The task was to identify, among 11 crystals that contain nitrogen, a crystal with a density of 9.476 g/cm³ ± 0.300 g/cm³. I calculated candidates one by one using PBEsol in Quantum ESPRESSO 7.5.

For every candidate, the mean atomic mass was known beforehand. It is listed below.

```
candidate    structure  mean atomic mass (u)
Li2AgN          P4/mmm                  33.9
Ta2NbCN2            Pm                  82.5
Zr3Si3N8            C2                  33.6
V2FeCo5N2         Fmmm                  48.0
Mo2N             P-31m                  68.6
MnN           wurtzite                  34.5
Nb4N5             I4/m                  49.1
Sc2Al3In2N7         Cm                  35.6
Ta3Nb3C2N4       P-3m1                  75.1
Ta5NbC3N3         Amm2                  89.6
Al3GaB2N6         P3m1                  21.4
```

Earlier results for crystals that contain nitrogen show that those with a higher mean atomic mass mostly have a higher density. I use this to guide the choice. I started with Sc2Al3In2N7 and obtained 5.667 g/cm³. The result is below the target. Next came Mo2N, with a higher mean atomic mass of 68.6 u, which gave 9.543 g/cm³. With this result inside the tolerance, I have found the crystal, after two runs.